Among 8 crystals that contain hafnium, one with a Young's modulus of 378.35 GPa (tolerance 10.00 GPa) is sought. Candidates are calculated one after the other with PET-OMAD-S in UPET.

The table below gives the mean nearest-neighbour distance of the candidates, as obtained in earlier calculations.

| candidate | mean nearest-neighbour distance (Å) |
|---|---|
| CaHfAu2Sn4 (P4/mmm) | 3.060 |
| HfTi2WSi4 (Pm) | 2.496 |
| HfTiRuN3 (P3m1) | 2.139 |
| Hf4Ti3N7 (C2/m) | 2.155 |
| HfCu4S4 (I-42m) | 2.295 |
| Hf2TiB6 (R-3m) | 1.994 |
| HfTiMoN3 (P3m1) | 2.144 |
| HfCuAgHgS4 (I-4) | 2.350 |

Among crystals that contain hafnium, a larger mean nearest-neighbour distance has mostly gone together with a lower Young's modulus in earlier results. The search uses this as a guide.

1. Starting with HfTi2WSi4, we obtain a Young's modulus of 251.00 GPa.
2. To bring the value up, we go to a smaller mean nearest-neighbour distance. The candidate Hf4Ti3N7, at 2.155 Å, gives 384.17 GPa.

It matches the target of 378.35 GPa within the tolerance, and the search stops after two runs.